### Search among crystals of space group P-4m2 for a chosen volume per atom

We searched 11 crystals of space group P-4m2 for one with a volume per atom of 31.85 Å³, to within 0.70 Å³. Candidates were calculated one after the other with PBE in VASP.

We list below the mean atomic mass of all candidates, which is known beforehand.

| candidate | mean atomic mass (u) |
|---|---|
| MgSnO2 | 44 |
| Cd3Te2S | 104 |
| ScAl2P3 | 32 |
| Zr3SiO8 | 36 |
| AlGa5As6 | 69 |
| Ti3SnO8 | 33 |
| ErGaP2 | 75 |
| Y2SiO | 55 |
| AsTe2 | 110 |
| Al2BiN | 69 |
| Zn2InO | 65 |

For crystals of space group P-4m2, earlier results indicate that the volume per atom is mostly larger where the mean atomic mass is higher. The choice of candidates follows this trend.

1. A first calculation for Zn2InO gives 17.42 Å³.
2. This is too low, so the next candidate should have a higher mean atomic mass. We chose AsTe2, with a mean atomic mass of 110 u, which gives 31.42 Å³.

This crystal is the one we were looking for, and the search ends here.